## Searching crystals that contain zinc for a target maximum zone-centre phonon frequency without LO shift

The search covers 14 crystals that contain zinc and seeks a maximum zone-centre phonon frequency without LO shift of 502 cm⁻¹, within 10 cm⁻¹, using LDA in VASP for one candidate after another. The following table gives the bulk modulus of each candidate from earlier calculations.

| candidate | structure | bulk modulus (GPa) |
|---|---|---|
| Zn4SO7 | F-43m | 153.19 |
| ZnAg | CsCl type | 132.69 |
| HgZnTe2 | R3m | 49.47 |
| ZnHg | P4/mmm | 77.04 |
| ZnCdTe2 | P-4m2 | 50.14 |
| Zn5TeSe4 | R3m | 67.34 |
| Mg3ZnSe4 | P4/mmm | 73.39 |
| ZnTe | zinc blende | 55.83 |
| ZnAg3 | Cmmm | 134.47 |
| Na2MgZn | P6_3/mmc | 23.15 |
| Zn2TeSe | P3m1 | 61.44 |
| ZnO | rock salt | 207.61 |
| LiZnN | half-Heusler | 140.11 |
| ZnSe | zinc blende | 71.76 |

For crystals that contain zinc, earlier results link a higher bulk modulus to a higher maximum zone-centre phonon frequency without LO shift in most cases. The choice of the next candidate follows this trend. A calculation for Zn4SO7, the first candidate, gives a maximum zone-centre phonon frequency without LO shift of 717 cm⁻¹. The value is too high, so ZnHg, with a lower bulk modulus of 77.04 GPa, comes next and gives 107 cm⁻¹. A straight line through the last two results reaches the target at a bulk modulus near 126.35 GPa. Nearest among those left is ZnAg (132.69 GPa), with a result of 169 cm⁻¹. That is too low, so the next candidate has a higher bulk modulus: LiZnN, with a bulk modulus of 140.11 GPa. It gives 496 cm⁻¹. With this match, the search concludes after four runs.